Point defects in crystals that contain carbon: selection by substitution energy

Among 12 point defects in crystals that contain carbon, a crystal is sought whose substitution energy is 1.559 eV, within 0.200 eV. Each candidate is calculated in turn with PET-OMat-S+D3(BJ), using UPET 0.3.1.

Earlier calculations give the change in volume per atom of each candidate, listed below.

| candidate | crystal structure | defect | change in volume (%) |
|---|---|---|---|
| SiC | P6_3mc | Sb-doped, cell of 32 atoms | 2.645 |
| HfSiC2 | P3m1 | In-doped, cell of 36 atoms | 2.371 |
| Ti2CO2 | I-4m2 | P-doped, cell of 25 atoms | 3.351 |
| Na2CO3 | C2/m | B-doped, cell of 48 atoms | 0.514 |
| GeC7 | P-43m | B-doped, cell of 64 atoms | -2.291 |
| Si4SnC5 | P3m1 | B-doped, cell of 30 atoms | 1.441 |
| Al2CS | R3m | N-doped, −3.6% biaxial strain in the (0001) plane, cell of 28 atoms | -0.492 |
| SiPbC2 | P3m1 | Al-doped, cell of 36 atoms | 0.741 |
| TiSiC2 | P3m1 | Sb-doped, cell of 32 atoms | 2.591 |
| C | diamond | Cl-doped, cell of 54 atoms | 2.409 |
| ZnCN2 | I-42d | Ga-doped, cell of 48 atoms | -0.097 |
| Si5SnC6 | Cm | B-doped, cell of 24 atoms | 1.803 |

For point defects in crystals that contain carbon, previous results indicate that the substitution energy is mostly higher where the change in volume per atom is larger. Candidates are chosen accordingly.

For the first candidate, In-doped HfSiC2, the substitution energy is found to be 2.035 eV.

The result exceeds the target, so the search turns to a smaller change in volume per atom. With B-doped Si5SnC6, whose change in volume per atom is 1.803 %, the value is 1.541 eV.

With the target at 1.559 eV, this result is close enough, and the search concludes with this crystal.